Among 13 crystals of four elements, we seek one with a formation energy of -2.80 eV/atom, allowing a deviation of 0.10 eV/atom. Each candidate is calculated separately with SevenNet-0, using SevenNet.

The table below shows the mean nearest-neighbour distance of every candidate, as known from earlier calculations.

| candidate | mean nearest-neighbour distance (Å) |
|---|---|
| Ag2Au2SeS (Amm2) | 2.482 |
| ZrHf2SnO8 (Pmmm) | 2.094 |
| NaBiSeS (Pmn2_1) | 2.868 |
| Sc3GaInN5 (Cm) | 2.214 |
| MgZnCu2O4 (P3m1) | 1.973 |
| MnFe2Ni2Pt3 (Cmmm) | 2.601 |
| Mn2NiCuSb2 (P-4m2) | 2.583 |
| LiAlSi2O6 (C2/c) | 1.696 |
| Sr2NbAlO6 (P4/mmm) | 2.105 |
| Ga2Cd3GeO8 (Cm) | 2.002 |
| CrFePdPt (Pmm2) | 2.657 |
| CoNiSiGe (P2_1/m) | 2.318 |
| AlGaCdS4 (I-4) | 2.320 |

In earlier results for crystals of four elements, a higher formation energy mostly appears together with a larger mean nearest-neighbour distance, and the search used this relation to decide which candidates to calculate.

1. The search starts with Ag2Au2SeS, whose formation energy comes out at 0.02 eV/atom.
2. The result is too high. A crystal with a smaller mean nearest-neighbour distance is chosen next, namely LiAlSi2O6, with 1.696 Å, and the calculation gives -2.81 eV/atom.

With this the search ended, since this crystal meets the target of -2.80 eV/atom, after two runs in total.